Let's find which pressure brings the lattice parameter a of WSnO5 (Cc) to 12.909 Å, within 0.009 Å. The calculations use r2SCAN in VASP. We can only run the calculation at a fixed set of settings, namely 0, 2, 4 and 6 GPa.

Starting at 0 GPa, the result is 13.040 Å. The current value is too high. It is known that pressure usually shortens the lattice parameters. Following that, the next setting is 2 GPa, with a result of 12.982 Å. A straight line through the last two results hits the target at roughly 4.5 GPa. The nearest setting to that is 4 GPa, which gives 12.931 Å. That step went the right way, but not far enough, so we go further, to 6 GPa. It gives 12.884 Å. The search ends without a match. Settings 4 GPa and 6 GPa are neighbours, and the target of 12.909 Å lies between their results, but neither result is within the tolerance. The closer of the two is 4 GPa, at 12.931 Å. Drawing a straight line between the two results, the target would be reached at about 4.9 GPa.

To keep track, the table below lists every run so far in the order it was carried out.

<table>
<tr><th>pressure (GPa)</th><th>a (Å)</th></tr>
<tr><td>0</td><td>13.040</td></tr>
<tr><td>2</td><td>12.982</td></tr>
<tr><td>4</td><td>12.931</td></tr>
<tr><td>6</td><td>12.884</td></tr>
</table>